The aim here is to find the thickness of a film with (110) faces at which SiS2 (I-42d) has a minimum direct gap of 2.512 eV, give or take 0.004 eV. Each run uses PBE in GPAW. Runs can be done only at 8, 10, 12 and 14 Å, and at no other settings.

The search opens with a run at 10 Å. The result is 2.490 eV. The value is too low so far. One run is not enough to tell which direction helps, so we try 8 Å next, which gives 2.381 eV. That step went the wrong way. At 12 Å, on the other side, the result is 2.503 eV. The result moved toward the target without reaching it, so 14 Å comes next. It gives 2.512 eV. That falls within tolerance, which finishes the search in four runs.